## Tuning the density of HfCrFe2 (P4/mmm) by strain along [001] under uniaxial stress

I want to know at what strain along [001] under uniaxial stress the density of HfCrFe2 (P4/mmm) comes to 11.33 g/cm³, within 0.01 g/cm³, and I determine this from PBEsol calculations run in VASP 6.6.1. Only the following settings can be run: -3.6, -2.4, -1.2 and 0 %.

Starting point: -2.4 %, with a result of 11.30 g/cm³. Status: the value is too low. From physics, stretching a crystal usually lowers its density. I therefore ran -3.6 % next, which returned 11.33 g/cm³. That meets the target within tolerance. I ended the search after two runs.